## Finding the biaxial strain in the (001) plane that gives YSc2In2N5 (Imm2) a desired mean nearest-neighbour distance

To find out which biaxial strain in the (001) plane gives YSc2In2N5 (Imm2) a mean nearest-neighbour distance of 2.244 Å, within 0.002 Å, we carry out a series of LDA calculations in the unnamed code. Calculations are available only at the following settings: -2, -1, 0, +1 and +2 %.

We begin at 0 % and obtain 2.254 Å. The value so far is too high. Since stretching a crystal usually moves its atoms apart, the next setting to try is -2 %, which gives 2.239 Å. Drawing a straight line through the two most recent results, the target lies at roughly -1.3 %. At the nearest setting, -1 %, the result is 2.247 Å. Between -2 % and -1 % the result passes through 2.244 Å, but no available setting lies close enough to it. The best we can offer is -1 %, which gives 2.247 Å. If the results change linearly between the two settings, the target would be met at about -1.4 %.